At which biaxial strain in the (0001) plane does the mean nearest-neighbour distance of Al2O3 (R-3c) reach 1.8567 Å, within 0.0020 Å? We answer this with calculations using MACE-MPA-0+D3(BJ) in MACE. We can only run the calculations at the following settings: -2, -1, 0, +1 and +2 %. Values in between are not available.

Our first run is at 0 %. It gives 1.8611 Å. Our result is too high, so we need to move the setting. We know that stretching a crystal usually moves its atoms apart. That points us to -2 %, which gives 1.8404 Å.

Since the results at -2 % and 0 % are on either side of the target, we pick -1 %, between the two. This gives 1.8506 Å. No setting hits the target of 1.8567 Å. It falls between the results for -1 % and 0 %, which sit next to each other, yet both miss by more than the tolerance. The nearest result comes from 0 %: 1.8611 Å. Drawing a straight line between the two gives an estimate of about -0.4 %.